**Which of the crystals that contain gold reaches a wanted maximum zone-centre phonon frequency without LO shift**

Here I try to find, out of 9 crystals that contain gold, one whose maximum zone-centre phonon frequency without LO shift is 390.23 cm⁻¹ within 10.00 cm⁻¹. Each candidate is calculated separately with PET-OMat-S in UPET.

The mean atomic mass of each candidate is already known and is listed below.

| candidate | mean atomic mass (u) |
|---|---|
| In4AuSb5 (R3m) | 127 |
| BaTiAl4Au4 (P4mm) | 108 |
| Au4BN2Cl (P4/mmm) | 108 |
| CuAuBiSb (P3m1) | 148 |
| Na2Au2GePb (Cm) | 120 |
| YAu (CsCl type) | 143 |
| Zr2Au (I4/mmm) | 126 |
| GaAu6Si2 (P-62m) | 145 |
| AuSnBi (P3m1) | 175 |

I chose candidates with this in mind: among crystals that contain gold, earlier results show that the maximum zone-centre phonon frequency without LO shift is mostly lower where the mean atomic mass is higher.

1. The first candidate is Zr2Au, with a maximum zone-centre phonon frequency without LO shift of 199.23 cm⁻¹.
2. The last result falls short, so I turn to Na2Au2GePb, whose mean atomic mass of 120 u is lower. This gives 180.05 cm⁻¹.
3. The result for Na2Au2GePb moved away from the target, against the rule of thumb, so the mean atomic mass is not all that counts. I continue the search. Since the value is below the target, I choose BaTiAl4Au4, whose mean atomic mass is lower at 108 u. Its result is 387.28 cm⁻¹.

With this result, the search is complete. This is the crystal I was after.